For LiC (Immm), the share of Li replaced by Na giving an electronic permittivity of 3.40 (within 0.04) is determined by a series of PBEsol runs in the unnamed plane-wave code. Calculations are available for 0, 33.3, 50, 83.3 and 100 % only.

The first calculation, at 83.3 %, results in 2.74. The value is too low. Since one run does not show which way to go, a second run is made at 100 %, giving 2.67. The direction was wrong, so the setting is changed to 50 %, on the opposite side. At 50 %, 2.88 is obtained. The change was in the right direction but too small. A run further on, at 33.3 %, gives 2.96. The setting is moved on in the same direction to 0 %, as the last step was too short. The result is 3.42. This is within the tolerance, and the search is ended. For exactly 3.40, interpolation between the runs suggests a setting of about 1.4 %.